Finding the biaxial strain in the (001) plane that gives Sr3Hf2O7 (I4/mmm) a chosen volume per atom

Our target is a volume per atom of 14.68 Å³ for Sr3Hf2O7 (I4/mmm), within 0.03 Å³. We vary the biaxial strain in the (001) plane and calculate each setting with PBE in the unnamed code. Runs are available at -1.6, -0.8, 0, +0.8 and +1.6 % and at no other setting, so the answer must be one of these.

A first calculation at 0 % gives 15.03 Å³. The value so far is too high. Since stretching a crystal usually gives it more volume, we move to -1.6 %, which gives 14.69 Å³. With this value inside the tolerance, the search is complete after two runs.